The question here is which of 11 crystals that contain sulfur has an electronic permittivity of 3.0, within 0.2, with the electronic permittivity calculated for one candidate at a time at the PBEsol level in VASP. Previous calculations have established the band gap for each candidate, and the table that follows gathers these results.

| candidate | structure | band gap (eV) |
|---|---|---|
| NbCu3SeS3 | R3m | 1.54 |
| KLuS2 | R-3m | 2.10 |
| ZrSO | P-4m2 | 1.35 |
| BeCd2S3 | P3m1 | 1.50 |
| VCu3Se3S | R3m | 0.81 |
| Na5LiS3 | Imm2 | 2.57 |
| BeSO4 | I-4 | 7.00 |
| LuAgS2 | R-3m | 1.84 |
| BaNa4S2Cl2 | P4/mmm | 2.22 |
| Mg4Te2SeS | P-42m | 1.69 |
| Y2MgS4 | spinel | 1.69 |

Among crystals that contain sulfur, earlier results indicate that a larger band gap mostly goes together with a lower electronic permittivity, which served as a guide in selecting the next candidate. The first candidate is BeSO4, whose electronic permittivity comes out as 2.4. As the result falls short of the target, the search turns to a crystal with a smaller band gap, namely BaNa4S2Cl2 (2.22 eV), and obtains 3.1. This crystal is therefore the one that was sought, and the search ended there.